## Selection of crystals of space group Pmmn that contain nickel with a given density

Among 8 crystals of space group Pmmn that contain nickel, a crystal with a density within 0.10 g/cm³ of 8.98 g/cm³ is sought. Each candidate is calculated in turn with PBE, using Quantum ESPRESSO 7.5.

The known mean atomic mass of the candidates is as follows.

| candidate | mean atomic mass (u) |
|---|---|
| NiPd | 82.6 |
| FeNi3 | 58.0 |
| Ni4SiGe | 55.9 |
| NiSi | 43.4 |
| Ni3Pd | 70.6 |
| Ni3Mo | 68.0 |
| Ni3Si2Ge | 50.8 |
| Ni3Sb | 74.5 |

The choice is guided by earlier results for crystals of space group Pmmn that contain nickel, in which a higher mean atomic mass mostly coincides with a higher density. The search begins with Ni3Pd. Its density is 9.67 g/cm³. Being above the target, this calls for a lower mean atomic mass. Ni3Mo, at 68.0 u, gives 9.51 g/cm³. A linear estimate from the last two results places the target near a mean atomic mass of 59.4 u. The closest remaining candidate is FeNi3, at 58.0 u, with 8.68 g/cm³. After three runs, the search was closed without finding the sought crystal. The results indicate that a match requires mean atomic mass from 58.0 u to 68.0 u. None of the candidates not yet computed lies within these bounds. The best result was 8.68 g/cm³, obtained for FeNi3.